The aim is to find the biaxial strain in the (110) plane at which the in-plane stress of TiS2 (Fd-3m) reaches -1.370 GPa, within 0.100 GPa. Calculations with GFN1-xTB in tblite are used to answer this. Because the runs were restricted to -2, -1, +1 and +2 %, intermediate settings are not considered here.

Starting at +2 %, the calculation returns 1.307 GPa.

Given that more stretching needs more tensile stress, and that the present value is too high, the setting -1 % follows. Its result is -0.681 GPa.

According to a linear estimate from the last two runs, the target lies at about -2.0 %. A run at the nearest available setting, -2 %, gives -1.424 GPa.

With this value inside the tolerance, no further runs are needed.